**Determination of the biaxial strain in the (100) plane at which ZrTiTe4 (P2/m) attains a specified density**

The biaxial strain in the (100) plane at which the density of ZrTiTe4 (P2/m) reaches 6.45 g/cm³, within 0.02 g/cm³, is sought. It is determined by calculations with r2SCAN+D3(BJ) in VASP. The available settings are restricted to -2.4, -1.2, 0, +1.2 and +2.4 %.

At +2.4 %, a value of 6.04 g/cm³ is obtained.

The current value being too low, the next setting is taken on the side indicated by the fact that stretching a crystal usually lowers its density. At +1.2 %, 6.13 g/cm³ is found.

A linear estimate from the last two results places the target near −3.1 %. The closest setting available is −2.4 %, which yields 6.44 g/cm³.

The tolerance is met, and no further runs are needed. In all, three runs were made.

A complete record of the runs, arranged in the order of execution, is given in the table below.

| strain (%) | density (g/cm³) |
|---|---|
| 2.4 | 6.04 |
| 1.2 | 6.13 |
| −2.4 | 6.44 |